I am looking for a crystal among 13 crystals that contain copper whose density is 6.120 g/cm³, within 0.300 g/cm³. Each candidate is calculated in turn with PBEsol in GPAW.

The candidates and their known mean atomic masses are:

| candidate | structure | mean atomic mass (u) |
|---|---|---|
| Co2CuAg | Cm | 72.3 |
| LaCu5 | P6/mmm | 76.1 |
| Cu3AsSe3 | R3c | 71.8 |
| YCu | Pnma | 76.2 |
| Cu3AsSe4 | I-42m | 72.7 |
| CuAuBi | P4/nmm | 156.5 |
| InCu | R-3m | 89.2 |
| Cu3Au | P-6m2 | 96.9 |
| TlCuI3 | P6_3/mmc | 129.7 |
| CuRh2 | I4/mcm | 89.8 |
| Cs4CuRhC4 | P-3m1 | 74.6 |
| Rb2CuBiCl6 | P-3m1 | 65.6 |
| ZnCuO2 | C2/m | 40.2 |

For crystals that contain copper, earlier results suggest that a higher mean atomic mass mostly goes with a higher density, and the choice of candidates follows this.

Starting with LaCu5, the density is 8.259 g/cm³. The result is above the target. I turn to a crystal with a lower mean atomic mass, Rb2CuBiCl6 (65.6 u), which gives 3.905 g/cm³. The last two results, on a straight line, call for a mean atomic mass near 70.9 u. Cu3AsSe3 comes closest with 71.8 u and gives 6.393 g/cm³. So this is the crystal that fits the target of 6.120 g/cm³. The search ends after three runs.